The question is which of 10 crystals that contain potassium reaches a formation energy of -0.8123 eV/atom within 0.0700 eV/atom. Calculations with MACE-MPA-0 in MACE address one candidate at a time.

Volume per atom from earlier calculations, by candidate:

```
candidate   structure  volume per atom (Å³)
K2TaNbSe6        Pmm2                29.154
RbKTa2O6         Amm2                13.396
K2TaI6          Fm-3m                42.075
K2Ge2Pb2O7        P-3                18.859
KZr2BiO6        Fm-3m                14.565
KCdSb          P4/nmm                33.195
K2CO3            C2/c                16.720
KScSn2O6       P4/mmm                13.146
KSbO3             R-3                15.994
RbKTe3         Cmc2_1                42.704
```

Earlier results for crystals that contain potassium show that those with a larger volume per atom mostly have a higher formation energy. This guides the choice of candidates. Starting with K2TaI6, the calculation gives -1.0501 eV/atom. That is too low. Next comes a crystal with a larger volume per atom: RbKTe3, at 42.704 Å³. It gives -0.7442 eV/atom. This crystal matches the target of -0.8123 eV/atom. The search ends after two runs.